Finding a prescribed mean nearest-neighbour distance within crystals that contain silicon

The task is to find, among 11 crystals that contain silicon, a crystal whose mean nearest-neighbour distance is 2.657 Å, with a tolerance of 0.040 Å. Each candidate is calculated in turn using BLYP in VASP 6.6.1. The table below gives the mean atomic mass of each candidate, which is known in advance.

```
candidate        mean atomic mass (u)
NbSiAs (P4/nmm)                    65
TaSiAs (P4/nmm)                    95
Si2SnO6 (C222)                     30
SiO2 (rutile)                      20
GeSiC2 (R3m)                       31
ZrSi2O6 (C222)                     27
SiO2 (C222_1)                      20
SiO2 (P6_222)                      20
SiGe (P3m1)                        50
HfSiO4 (F-43m)                     45
SiO2 (P3_221)                      20
```

Within crystals that contain silicon, earlier calculations suggest that a higher mean atomic mass usually comes with a larger mean nearest-neighbour distance. That tendency guides which candidate is tried next.

First, Si2SnO6 is calculated, giving 1.668 Å.

As the result lies below the target, the next choice is TaSiAs, with a higher mean atomic mass of 95 u. It gives 2.666 Å.

That matches the target, 2.657 Å, and the search ends here.